At which biaxial strain in the (001) plane does the volume per atom of NbP (I4_1md) come to 16.009 Å³, within 0.020 Å³? Calculations with PBE, carried out in the unnamed code, are used to answer this. A run may be performed at each of the settings 0, +0.75, +1.5 and +2.25 %, but at no other setting.

A first run is made at +1.5 %. It gives 16.252 Å³.

The current value is too high. It is known that stretching a crystal usually gives it more volume, so the search continues with 0 %, which yields 16.015 Å³.

This is within the tolerance, and the search ends here.